The question addressed here is which biaxial strain in the (001) plane yields a density of 5.61 g/cm³ for Ga2CuAgSe4 (I-4), within 0.01 g/cm³. It is answered by PBEsol calculations in VASP. The set of settings for which runs are possible is limited to -2, -1, 0, +1 and +2 %.

A first run at 0 % gives 5.68 g/cm³. The last value was found to be too high. This points to the side of +1 %, because stretching a crystal usually lowers its density, and a value of 5.65 g/cm³ was obtained with that setting. The straight line through the two latest values crosses the target at roughly +2.3 %. Accordingly, +2 % is chosen as the nearest available setting, and 5.61 g/cm³ is obtained. Since the deviation from 5.61 g/cm³ is within the tolerance, this setting was accepted and the search was terminated after three runs.